# Selecting from crystals that contain boron by band gap

We searched 11 crystals that contain boron for one with a band gap of 1.724 eV, within 0.200 eV. Each candidate was calculated in turn with GLLB-SC in GPAW 26.7.0. We took the structures from earlier relaxations with rev-vdW-DF2.

The table gives the mean atomic mass, known beforehand for all candidates.

| candidate | structure | mean atomic mass (u) |
|---|---|---|
| BAs | P-6m2 | 43 |
| B6SbN5 | R32 | 21 |
| ScB2N3 | Fmm2 | 18 |
| BN | P-6m2 | 12 |
| GaB3PN3 | Pmm2 | 22 |
| BN | P6_3/mmc | 12 |
| ScB2N3 | Amm2 | 18 |
| AlB5As6 | Pm | 44 |
| AlBN2 | P-62m | 16 |
| GaB2PN2 | Cm | 25 |
| B6PN5 | R32 | 14 |

We guided the choice by a trend seen in earlier results for crystals that contain boron. Those with a higher mean atomic mass mostly show a smaller band gap. We began with BN (P6_3/mmc), which gives 6.346 eV. The result exceeds the target. BAs, with its higher mean atomic mass of 43 u, gives 0.977 eV. The result falls short of the target. GaB3PN3, with its lower mean atomic mass of 22 u, gives 2.734 eV. The value is too high. The next candidate, GaB2PN2, has a higher mean atomic mass of 25 u and gives 1.840 eV. It is therefore the crystal we were looking for. The search took four runs.